At which strain along [110] under uniaxial stress does the volume per atom of SrLi4Se2I2 (P4/mmm) come to 27.410 Å³, within 0.030 Å³? We answer this with calculations using PBEsol in GPAW 26.7.0. We restrict the calculations to the settings -2, -1, 0, +1 and +2 %, since the setup admits no others.

We begin with a run at +2 %. It gives 27.928 Å³.
So far the value is too high. We know that stretching a crystal usually gives it more volume. The next run therefore uses +1 % and returns 27.799 Å³.
A straight line through the last two runs reaches the target at about -2.0 %. The nearest available setting is -2 %, and it gives 27.411 Å³.
The value falls within the tolerance. We stop the search.